Search over share of Si replaced by Ge for the target volume per atom of Si (diamond)

This search looks for the share of Si replaced by Ge at which the volume per atom of Si (diamond) comes to 23.1 Å³, within 0.1 Å³, using PET-MAD-S 1.6 in UPET. The search is limited to the settings 0, 12.5, 50, 87.5 and 100 %.

Starting at 87.5 %, the calculation gives 22.5 Å³. Too low, and with only one run the right direction is unclear, so we probe 12.5 %, which returns 20.5 Å³.

The last step went the wrong way, so the next run moves to the other side, to 100 %. It gives 23.0 Å³. The target of 23.1 Å³ is met within the tolerance, so no further run is needed.

All runs described above appear in the table below, in the order in which they ran.

| share replaced (%) | volume per atom (Å³) |
|---|---|
| 87.5 | 22.5 |
| 12.5 | 20.5 |
| 100 | 23.0 |